Of 11 crystals that contain barium, we looked for one with a bulk modulus of 139.64 GPa to within 5.00 GPa, calculating the bulk modulus with PBEsol in VASP 6.6.1 for one candidate at a time. From earlier calculations, the candidates had the following values of formation energy:

```
candidate   structure  formation energy (eV/atom)
BaSrMn2F12       R-3m                      −3.020
BaLi2Ta2O7     I4/mmm                      −2.881
BaAlGe         I4_1md                      −0.444
BaHfS3           P3m1                      −1.609
BaHgS2           R-3m                      −1.101
Ba2TiNbO6      P4/mmm                      −3.114
Ba3SrBr2N2         Pm                      −1.372
BaSrHfTiO6        I-4                      −3.359
BaZr2PbO6        Amm2                      −2.984
BaSrBrN          P2/m                      −1.372
BaCd2P2         P-3m1                      −0.616
```

We relied on a trend seen earlier for crystals that contain barium, where those with a higher formation energy mostly had a lower bulk modulus.

1. For the first candidate, Ba3SrBr2N2, the bulk modulus came out as 44.48 GPa.
2. To bring the value up, we picked BaSrHfTiO6, with a lower formation energy of −3.359 eV/atom, and obtained 172.80 GPa.
3. From a straight line through the two latest results, the target lay near a formation energy of −2.846 eV/atom. We took BaLi2Ta2O7, at −2.881 eV/atom, and obtained 116.67 GPa.
4. Following a straight line through the last two points to a formation energy of about −3.077 eV/atom, we chose Ba2TiNbO6 (−3.114 eV/atom). The result was 178.72 GPa.
5. The linear estimate pointed to a formation energy of about −2.967 eV/atom. Among the remaining candidates, BaZr2PbO6 was nearest with −2.984 eV/atom, and it gave 141.59 GPa.

With this result the crystal was identified, and the search was complete.